### Finding a crystal with a wanted phonon-limited resistivity at 300 K among crystals of two elements

Among 13 crystals of two elements, I looked for one with a phonon-limited resistivity at 300 K of 27 μΩ cm, within 1 μΩ cm, calculating the phonon-limited resistivity at 300 K with PBEsol in the unnamed plane-wave code for one candidate at a time. The table below lists the Fermi velocity of each candidate, as known from earlier calculations.

```
candidate     structure  mean Fermi velocity (×10⁵ m/s)
TaB2             P6/mmm                            8.89
TaRh3        Cu3Au type                            5.36
ZrAs          NiAs type                            4.20
VNi3             I4/mmm                            2.73
In2Rh      antifluorite                            8.49
Al2Cu      antifluorite                           11.35
AlMo3              Immm                            3.88
TiAl           I4_1/amd                            3.08
Pt2Ge            I4/mmm                           10.37
Pt3W             I4/mmm                            4.22
Ag3Au              Pmm2                           11.36
LaS           rock salt                            7.19
MgCu2            P6/mmm                           10.22
```

For crystals of two elements, earlier results indicate that the phonon-limited resistivity at 300 K is mostly lower where the Fermi velocity is higher. The choice of candidates followed this.

The first candidate was Pt2Ge, for which the phonon-limited resistivity at 300 K came out as 6 μΩ cm.

That is too low, so I took a crystal with a lower Fermi velocity next: AlMo3, with a Fermi velocity of 3.88 ×10⁵ m/s. It gave 27 μΩ cm.

This crystal is therefore the one sought, found after two runs.